## A crystal with a given formation energy among crystals that contain yttrium

Goal: a formation energy of -0.4077 eV/atom ± 0.1000 eV/atom among 10 crystals that contain yttrium. Candidates are calculated one by one (PBEsol, VASP). Earlier calculations give the mean nearest-neighbour distance of each candidate:

```
candidate          mean nearest-neighbour distance (Å)
Y3ScO6 (Cmc2_1)                                 2.1202
YAl4N5 (I4/m)                                   1.9807
La2YAlO6 (P3m1)                                 2.2112
YNbCd2O6 (Fm-3m)                                2.1688
YSc3GaN5 (Cm)                                   2.1786
YCd3Si2 (P6/mmm)                                2.8785
Y2ScInN4 (R-3m)                                 2.3388
YSc2In3N6 (C2)                                  2.2711
Ca2Y2Bi2C (P-6m2)                               2.7614
Y3InAg2 (P-3m1)                                 3.0746
```

Earlier results for crystals that contain yttrium show that those with a larger mean nearest-neighbour distance mostly have a higher formation energy. This guides the choice.

Start with Y2ScInN4: -1.4041 eV/atom. Too low, hence Ca2Y2Bi2C, with mean nearest-neighbour distance 2.7614 Å, which is larger. It gives -0.3549 eV/atom. This is the crystal sought. The search took two runs.